The question here is at which share of Ag replaced by Cu the longitudinal speed of sound of Ag (fcc) reaches 4.68 km/s, within 0.03 km/s. Calculations with EAM in LAMMPS 22 Jul 2025 are used to answer it. Within this work, runs are possible at 0, 25, 62.5, 75 and 100 % and at no other settings.

Starting at 75 %, the calculation gives 4.75 km/s. Since the value is too high and one run alone cannot show the direction, a second run follows at 25 %, giving 4.06 km/s. The results at 25 % and 75 % lie on either side of the target. A run at 62.5 %, between them, yields 4.68 km/s. With this value inside the tolerance, the search is complete after three runs.